Finding the pressure at which Si2GeN4 (Pm) has the wanted lattice parameter c

At which pressure does Si2GeN4 (Pm) reach a lattice parameter c of 7.7342 Å, within 0.0100 Å? We settle this with PBE calculations done in the unnamed code. The setup allows runs at 0, 5, 10 and 20 GPa only, and nothing in between.

Our first calculation was done at 20 GPa. It gives 7.6265 Å. Our current value was too low. Physics helps here: pressure usually shortens the lattice parameters. That fixes the side of the next setting, 5 GPa, and the run there gave 7.7591 Å. A straight line through the last two runs reaches the target at about 7.8 GPa. The nearest setting available is 10 GPa, and it gives 7.7069 Å. The search ends without a match. The target, 7.7342 Å, falls between the results for the neighbouring settings 5 GPa and 10 GPa, and both lie outside the tolerance. We report 5 GPa, with 7.7591 Å, as the closest. A linear interpolation suggests the target would be reached at about 7.4 GPa.

The runs described so far are summarised below, in the order in which we made them.

| pressure (GPa) | c (Å) |
|---|---|
| 20 | 7.6265 |
| 5 | 7.7591 |
| 10 | 7.7069 |